The question here is which share of N replaced by C gives HfN (rock salt) a lattice parameter a of 4.544 Å, to within 0.006 Å. Calculations with optB86b-vdW, run in VASP, are used to answer it. The possible settings for a run are limited to 0, 25, 50, 75 and 100 %, so the answer has to be found among these values.

The first run, at 100 %, gives 4.631 Å. The value obtained at the extreme setting used first is too high. This leaves only the settings on one side to be examined, beginning with 50 %, for which the calculation gives 4.573 Å.

From the last two results a linear estimate of 25 % follows. The nearest available setting to this is 25 %, which gives 4.544 Å. The result lies close enough to the target of 4.544 Å, and the search stops after three runs.